Screening crystals that contain boron by elastic constant C11

We have 12 crystals that contain boron. We want one whose elastic constant C11 is 298 GPa, give or take 10 GPa. Candidates are calculated one by one with PET-OMat-S in UPET. Below is the volume per atom for each candidate. These values come from earlier calculations.

```
candidate	structure	volume per atom (Å³)
VWB4	P-6m2	8.8
MgFe2B2	I4/mmm	10.0
Ti12Si4BC	P-62m	14.5
InBO3	R-3c	10.9
Ga5BP6	P3m1	19.3
BP	wurtzite	11.8
Li6Si2B	P-62m	13.1
AlGa2BN4	P-42m	9.8
AlGa2BAs4	R3m	21.2
In4B4As3PN4	P3m1	15.0
YAg3B	Pm-3m	18.0
Ga6BSb4As3	R3m	25.6
```

Earlier results for crystals that contain boron show a pattern. Those with a larger volume per atom mostly have a lower elastic constant C11. This guides our choice.

Start with YAg3B. The calculated elastic constant C11 is 185 GPa. This is below the target. Next comes Ti12Si4BC, whose volume per atom is smaller: 14.5 Å³. It gives 275 GPa. A straight line through the last two results puts the target at a volume per atom of about 13.6 Å³. Of the candidates left, Li6Si2B comes nearest, at 13.1 Å³, and it gave 107 GPa. Against the rule of thumb, Li6Si2B takes us further from the target. The volume per atom is clearly not the only factor. We keep going. A smaller volume per atom should bring the value up. So we try VWB4, at 8.8 Å³. The result is 567 GPa. Drawing a straight line through the last two results suggests a volume per atom of about 11.3 Å³. Next is InBO3, which comes nearest with 10.9 Å³. It returns 299 GPa. That is the crystal we wanted. It took five runs.